Finding the pressure that gives Rb2SnBr6 (Fm-3m) the volume per atom I want

The aim is to locate the pressure for which the volume per atom of Rb2SnBr6 (Fm-3m) comes to 33.3 Å³ within 0.3 Å³, using PBEsol in Quantum ESPRESSO 7.5. Keep in mind that the available settings are limited to 0, 1, 2, 3 and 4 GPa.

A first calculation at 1 GPa comes out at 31.3 Å³. At this point the result is too low. We know that pressure lowers the volume per atom, so the search moves to 0 GPa, and that run gives 33.3 Å³. The result is within the tolerance, which ends the search after two runs.